For Al2O3 (R3m), the aim is to find the strain along [11-20] under uniaxial stress at which the transverse strain comes to 0.3 %, within 0.1 %, using PBE calculations in VASP 6.6.1. Within this work, runs are possible at -1.5, -0.75, +0.75 and +1.5 % and at no other settings.

With +1.5 % as the first setting, the result is -0.5 %.

It is known that a crystal that is stretched in one direction usually shrinks across it. With the present value too low, the next run therefore uses -0.75 %, which yields 0.2 %.

This is within the tolerance, so the search ends here.